At what pressure does the minimum direct gap of CdF2 (fluorite) reach 4.401 eV, within 0.008 eV? We answer this with r2SCAN calculations in GPAW. We can carry out calculations at 0, 4, 8 and 12 GPa, and at no other settings.

Starting at 0 GPa, we obtain 4.236 eV. The opening run used the end setting and fell short. Only one side of the range is left to try, so the next run uses 4 GPa, giving 4.303 eV. The last two points, joined by a straight line, meet the target at about 9.9 GPa. We used 8 GPa, the nearest setting, which gives 4.358 eV. Linearly, the target should lie near 11.1 GPa. The closest setting available is 12 GPa, and it gives 4.399 eV. That is within the tolerance of the target, so the search stops here.